## Finding a crystal with a chosen maximum atomic spin moment among crystals that contain antimony

Here we search among 10 crystals that contain antimony for a maximum atomic spin moment of 6.89 μB. A result within 0.20 μB counts as a match. We calculate the candidates one after another with PBE+U in VASP 6.6.1. Here are the candidates together with their volumes per atom, taken from earlier calculations.

| candidate | structure | volume per atom (Å³) |
|---|---|---|
| V2SbO6 | P4_2nm | 11.1 |
| Ba3CoSb2O9 | P6_3/mmc | 14.8 |
| SrCr2Sb2O8 | R-3 | 13.9 |
| V2SbO5 | I4_1/amd | 14.3 |
| Li2Ni2SbO6 | C222_1 | 10.8 |
| La2MnSbO7 | Imma | 13.8 |
| Gd3Au3Sb4 | I-43d | 25.1 |
| Sr3Mn2SbO8 | Pmm2 | 13.6 |
| Fe4Sb2O9 | Cc | 11.8 |
| Ca3Gd2In2Sb6 | Pbam | 30.3 |

Earlier results for crystals that contain antimony show that those with a larger volume per atom mostly have a larger maximum atomic spin moment as well. We can use this to guide our choice among the candidates.

We begin the search with Ba3CoSb2O9. The result is 2.74 μB. Since the value is too low, a crystal with a larger volume per atom is chosen next. This is Ca3Gd2In2Sb6, with 30.3 Å³, and it gives 6.94 μB. This lies close enough to 6.89 μB, so the search ends with this crystal after two runs.